Adjustment of strain along [100] under uniaxial stress to a target band gap in SnSiO4 (Cmmm)

This section determines, by calculation with PBE0@PBE in GPAW 26.7.0, the strain along [100] under uniaxial stress that gives SnSiO4 (Cmmm) a band gap of 4.725 eV to within 0.020 eV. Before these calculations, the structures were relaxed with PBEsol. At settings other than -1.6, -0.8, 0, +0.8 and +1.6 %, no runs could be done.

A first run is made at -1.6 %. It gives 4.917 eV. At the outermost setting the first result exceeds the target. The remaining candidates all lie on one side of it, so -0.8 % follows, with the result 4.839 eV. A straight line through the last two runs reaches the target at about +0.37 %. The nearest available setting is 0 %, which gives 4.759 eV. Since the result moved toward the target without reaching it, the next run is made further on, at +0.8 %. It yields 4.683 eV. The target of 4.725 eV falls between the results for 0 % and +0.8 %, two adjacent settings, and outside the tolerance of both. The result for 0 %, 4.759 eV, is the closer. Connecting the two results by a straight line gives about +0.36 % as the point where the target is reached.